Density of states near the Fermi level across films that contain hafnium: search for a target value

Using VASP 6.6.1 with PBEsol, candidates from 13 films that contain hafnium are calculated one by one until one has a density of states near the Fermi level of 1.347 states/eV per atom within 0.040 states/eV per atom.

Each candidate's mean nearest-neighbour distance, known from earlier calculations, is shown in the table.

```
candidate         crystal structure                     film  mean nearest-neighbour distance (Å)
Zr2HfN3(001)                   Immm                    4.8 Å                                 2.20
HfSi2(100)                     Fddd                    6.3 Å                                 2.55
HfTiSi4(010)                   Amm2                    7.2 Å                                 2.49
HfTi2N3(010)                   C2/c                    4.6 Å                                 2.08
Hf2Au(001)                   I4/mmm                   11.5 Å                                 2.91
Zr2Hf2C3N(11-20)               R-3m                    6.5 Å                                 2.14
HfNi2Si(001)                   Pmma                    6.0 Å                                 2.39
Hf3C2N(010)                    Immm                    9.1 Å                                 2.22
Li2Hf3Ru5(110)                    –  11 Å, Li at the surface                                 2.64
CaHfZnIr(110)                 F-43m                    7.0 Å                                 2.73
Hf2CN(010)                     Pmmn                    4.5 Å                                 2.19
HfCu(110)                 CsCl type                   11.3 Å                                 2.68
Hf3NiPd3Si2(001)                  –  11 Å, Ni at the surface                                 2.50
```

The choice is guided by earlier results for films that contain hafnium: where the mean nearest-neighbour distance is larger, the density of states near the Fermi level is mostly higher too.

A first calculation, for Zr2HfN3(001), returns 0.621 states/eV per atom. With the value too low, CaHfZnIr(110) is tried next for its larger mean nearest-neighbour distance of 2.73 Å. Result: 0.646 states/eV per atom. Below target, so the search moves to a larger mean nearest-neighbour distance: Hf2Au(001) at 2.91 Å gives 1.383 states/eV per atom. With a result matching 1.347 states/eV per atom, this crystal is the one looked for. It took three runs.